Which of 10 crystals of space group Cm has a net spin moment per atom of 0.16 μB, within 0.03 μB? We answer this one candidate at a time. Each calculation uses PBE in SIESTA. The volume per atom of every candidate is known from earlier calculations. It is shown below.

```
candidate,volume per atom (Å³)
Cs2Fe2I3Cl3,34.908
MnH4BrClO2,14.510
ZrCrCN,10.790
NaLiVO2,12.615
MgMnS2,18.214
HfTiNbVO8,12.751
HfCrCN,10.652
ZnCoO2,12.138
Ta2AlCo8Ir,12.366
HfTiV2O8,12.292
```

Earlier results for crystals of space group Cm show a pattern. Those with a larger volume per atom mostly have a larger net spin moment per atom. This guides the choice.

First candidate: MnH4BrClO2, with a net spin moment per atom of 0.56 μB.

The value is too high. We choose HfCrCN, whose volume per atom is smaller, at 10.652 Å³. It returns 0.00 μB.

The linear estimate from the last two results is a volume per atom of about 11.754 Å³. The closest remaining candidate is ZnCoO2, with 12.138 Å³. Its result is 0.00 μB.

Too low. The next candidate needs a larger volume per atom. We take HfTiNbVO8, at 12.751 Å³. The result is 0.17 μB.

This crystal fits. The search is complete after four runs.